**Screening of crystals that contain ruthenium for mean nearest-neighbour distance**

The aim is to find, among 11 crystals that contain ruthenium, one with a mean nearest-neighbour distance of 2.674 Å to within 0.010 Å. Candidates are calculated one after another using LDA in GPAW 26.7.0. Each candidate's mean atomic mass, known beforehand, is given in the following table.

```
candidate              mean atomic mass (u)
RuWMo2 (Heusler)                      119.2
TaRuSb (half-Heusler)                 134.6
Ru4Si3Ge (R3)                          70.1
NbRuBi (half-Heusler)                 134.3
TaCo2Ru (P4/mmm)                      100.0
AlCoRu (half-Heusler)                  62.3
CeRu4P12 (Im-3)                        53.9
RuSi (P2_13)                           64.6
NiRu (CsCl type)                       79.9
TaRu (P4/mmm)                         141.0
Ti2CuRu (P4/mmm)                       65.1
```

Previous results show a trend within crystals that contain ruthenium: a higher mean atomic mass mostly goes with a larger mean nearest-neighbour distance. The search uses this to choose.

First in line is Ti2CuRu. Its calculated mean nearest-neighbour distance is 2.606 Å. The value is below the target. Moving to a higher mean atomic mass, the search turns to NiRu (79.9 u), which gives 2.472 Å. Contrary to the rule of thumb, NiRu gives a value further from the target, which shows that the mean atomic mass is not the only factor. Further candidates are calculated. Because the last result is too low, NbRuBi is chosen next for its higher mean atomic mass, 134.3 u. It yields 2.677 Å. With this value inside the tolerance, the search is complete after three runs.